**Exercise: tuning the mean nearest-neighbour distance of Sb2Te3 (R-3m) through the biaxial strain in the (0001) plane**

Our target is a mean nearest-neighbour distance of 3.030 Å for Sb2Te3 (R-3m), with a tolerance of 0.001 Å. The quantity to vary is the biaxial strain in the (0001) plane. Calculations are done with PBE+D3(BJ) in VASP. Runs are possible only at the settings -0.5, 0, +0.5 and +1 %.

The first run is at +0.5 %. It gives 3.040 Å. Physics helps here: stretching a crystal usually moves its atoms apart. The current value is too high. So we move to -0.5 %. Its result is 3.030 Å. This lies within the tolerance, so we are done.